For GaIn3Se4 (single layer), the share of Se replaced by Te is varied until the lattice parameter a comes within 0.010 Å of 3.923 Å, with each setting calculated in GPAW 26.7.0 at the PBEsol level. Runs are possible at the following settings only: 0, 25, 50, 75 and 100 %.

A first calculation at 50 % yields 4.067 Å. As the value exceeds the target and the direction of change is not yet known, a further run at 100 % is carried out. It yields 4.213 Å. The last two runs are joined by a straight line, which meets the target at roughly 1 %. A run at 0 %, the nearest available setting, yields 3.923 Å. With this result inside the tolerance, the search is complete after three runs.